Calculations with r2SCAN in VASP are made for one candidate after another, to find which of 10 crystals that contain tungsten has a density of 13.5 g/cm³ within 0.3 g/cm³.

The mean atomic mass is already known for each candidate and is listed below.

```
candidate           mean atomic mass (u)
TiWO5 (Pmn2_1)                      44.5
TiTaCo9W (P3m1)                     78.6
Cu2Ir2W3Mo (Pm)                    144.9
TiNbW2O8 (Pmmm)                     53.0
Al5AgWMo (P4/mmm)                   65.3
W3As4 (I4/mmm)                     121.6
W2TeO9 (P4/mmm)                     53.3
Ta4NbW3C4 (Pm)                     118.0
Ti2TaAlW4 (P4/mmm)                 129.9
Ta2W2Si7Ge (Pm)                     83.2
```

Among crystals that contain tungsten, a higher mean atomic mass has in earlier results mostly gone with a higher density. The search makes use of this.

First, Al5AgWMo is calculated, giving 7.1 g/cm³.

This is too low, so a crystal with a higher mean atomic mass is taken next: Ti2TaAlW4, whose mean atomic mass is 129.9 u. It gives 13.4 g/cm³.

The crystal therefore meets the requirement, and the search stops after two runs.